## The mean nearest-neighbour distance of Zn3P2 (Ia-3) as a function of pressure

At what pressure is the mean nearest-neighbour distance of Zn3P2 (Ia-3) equal to 2.28 Å, within 0.01 Å? We settle this with PET-OMAD-S calculations in UPET. Calculations can be done at 0, 5, 10, 15 and 20 GPa and at no other settings.

The first run, at 15 GPa, gives 2.25 Å.
We are too low at the moment. Recall that pressure usually brings the atoms closer together. Following that, we try 5 GPa next, which gives 2.31 Å.
Drawing a straight line through the last two results, we expect the target at about 10.0 GPa. At 10 GPa, the nearest setting we can use, the result is 2.28 Å.
This lands close enough to 2.28 Å, and we stop.